# The mean nearest-neighbour distance of Ni4Si3Ge (Pm) as a function of biaxial strain in the (010) plane

For Ni4Si3Ge (Pm), which biaxial strain in the (010) plane brings the mean nearest-neighbour distance to 2.2718 Å, give or take 0.0008 Å? We find out by running PBEsol in VASP 6.6.1. Only the settings -3.6, -2.4, -1.2 and 0 % can actually be computed here.

Starting at -3.6 %, we obtain 2.2681 Å. The current value is too low. From physics, stretching a crystal usually moves its atoms apart, so the search moves on to -2.4 %. The result is 2.2702 Å.

From a linear estimate, the target should lie near -1.5 %. The closest setting available is -1.2 %, giving 2.2743 Å. No setting works here. The settings -2.4 % and -1.2 % are neighbours, and the target 2.2718 Å falls between their results without either being close enough. The best we can do is -2.4 %, at 2.2702 Å. Interpolating linearly, the target would be hit at about -1.9 %.